### Selection of crystals of space group P1 by density

The search seeks, among 15 crystals of space group P1, one with a density of 6.6 g/cm³ to within 0.2 g/cm³, calculating each candidate in turn with PET-OMat-S in UPET. The table lists the known mean atomic mass of every candidate.

| candidate | mean atomic mass (u) |
|---|---|
| MgZnSiGeN4 | 30.80 |
| Zr3WO8 | 48.79 |
| Zn2HgSe3 | 94.71 |
| Mg3Si2Ge2SnN8 | 31.57 |
| AlBP2 | 24.93 |
| Ga2TeSe2 | 85.00 |
| TaNbAl2N4O2 | 41.58 |
| AuPtGe7Sn | 101.92 |
| Y2AlGa3N6 | 41.50 |
| Mg3ZnSi2Ge2N8 | 28.24 |
| Zn2CdHgS4 | 71.50 |
| AlIn4SbAs4 | 90.77 |
| Ta3Nb3P2N4 | 78.30 |
| Al5InWO12 | 32.92 |
| ScAlBr5Cl | 63.36 |

Earlier results for crystals of space group P1 show that those with a higher mean atomic mass mostly have a higher density, which guides the choice of candidates. For Ta3Nb3P2N4, the first candidate, the density comes out as 10.1 g/cm³. The value is too high. Mg3ZnSi2Ge2N8 is calculated next, because its mean atomic mass of 28.24 u is lower. The result is 4.1 g/cm³. From the last two results, a linear estimate gives a mean atomic mass of about 49.10 u. The closest candidate left is Zr3WO8 (48.79 u), which gives 6.8 g/cm³. The search ends here, as this crystal fulfils the requirement.